## Selecting a crystal with a prescribed maximum zone-centre phonon frequency without LO shift from crystals that contain phosphorus

This section searches 17 crystals that contain phosphorus for a maximum zone-centre phonon frequency without LO shift of 552.6 cm⁻¹, with a tolerance of 20.0 cm⁻¹. Each candidate is calculated in turn with PET-MAD-S 1.6 using UPET 0.3.1. The table below lists the volume per atom of every candidate, taken from earlier calculations.

| candidate | structure | volume per atom (Å³) |
|---|---|---|
| OsP2 | Pnnm | 14.705 |
| TaNb5P6 | Imm2 | 15.940 |
| Sr2AuP | Heusler | 26.370 |
| Al2In4Sb5P | P3m1 | 31.449 |
| Al3AsPN | Imm2 | 17.166 |
| AlCuSn2P4 | I-4 | 22.098 |
| YSc2P3 | P4/mmm | 20.302 |
| K2Sn2SbP | P3m1 | 32.965 |
| In2AsP | R3m | 27.045 |
| Ga2InAsP2 | P3m1 | 22.851 |
| K6NbPSe8 | R3 | 31.906 |
| Hg2PbP2 | P-4m2 | 23.631 |
| Ga4Sb2PN | R3m | 22.094 |
| Ga2InSbP2 | P3m1 | 24.592 |
| ZnSiSbP | R3m | 23.317 |
| Al6Sb3As2P | Pm | 25.642 |
| Al2BSbP2 | P3m1 | 19.852 |

Among crystals that contain phosphorus, a larger volume per atom mostly goes with a smaller value of maximum zone-centre phonon frequency without LO shift, according to earlier results. The search makes use of this. The first candidate is AlCuSn2P4, with a maximum zone-centre phonon frequency without LO shift of 414.8 cm⁻¹. Because the result is too low, Al3AsPN is calculated next. Its volume per atom of 17.166 Å³ is smaller, and it yields 548.8 cm⁻¹. This is the crystal that was looked for, and the search ends.